**Which thickness of a hydrogen-capped film with (110) faces gives the wanted electron affinity for SiC (zinc blende)**

I look for the thickness of a hydrogen-capped film with (110) faces that gives SiC (zinc blende) an electron affinity of 2.41 eV, within 0.02 eV. Method: PBE0@PBE, run in GPAW. All structures had been relaxed with PBEsol first. I have no settings other than 4.6, 6.2, 7.7 and 9.3 Å to work with.

Starting point 9.3 Å. Result: 2.47 eV.

Since the first run sat at an extreme setting and gave too high a value, only one direction is left to search. The next run used 7.7 Å. It gave 2.42 eV.

That meets the target of 2.41 eV, and I end the search.